# Finding the biaxial strain in the (100) plane that gives WP2 (C2/m) a chosen mean nearest-neighbour distance

For WP2 (C2/m), we search for the biaxial strain in the (100) plane that brings the mean nearest-neighbour distance to 2.4120 Å, accepting any result within 0.0008 Å. All runs use PET-OMat-S in UPET. Runs are available at -2, -1, 0, +1 and +2 % and at no other settings.

The search opens with a run at 0 %, which gives 2.4040 Å.
The value obtained so far is too low. Since stretching a crystal usually moves its atoms apart, the next run uses +1 %, which gives 2.4077 Å.
A straight line through the last two runs reaches the target at about +2.2 %. The nearest available setting is +2 %, which gives 2.4117 Å.
This is within the tolerance, so the search is complete.